Which of 10 crystals of space group R-3 has a band gap of 2.2 eV, within 0.1 eV? The band gap is calculated for one candidate at a time with PBE in CP2K. The mean atomic mass is known for all candidates and is given below.

| candidate | mean atomic mass (u) |
|---|---|
| SnPb6S7 | 113.3 |
| Na6InAuS4 | 48.2 |
| NbBiH2O6 | 40.0 |
| VCrTe3 | 97.1 |
| AlGaBi2O6 | 61.1 |
| Li3CuF6 | 19.8 |
| SnPb6Te7 | 161.1 |
| SnPb6Se7 | 136.8 |
| MgCdC2S6 | 35.3 |
| LiBiF6 | 41.2 |

For crystals of space group R-3, earlier results give a useful rule: when the mean atomic mass is higher, the band gap is mostly smaller. The choice below follows this rule. Starting with SnPb6S7, we obtain 0.3 eV. The value is short of the target, so a crystal with a lower mean atomic mass comes next. For Li3CuF6, with 19.8 u, the result is 2.2 eV. This matches the target of 2.2 eV within the tolerance, so this crystal is the one we are looking for.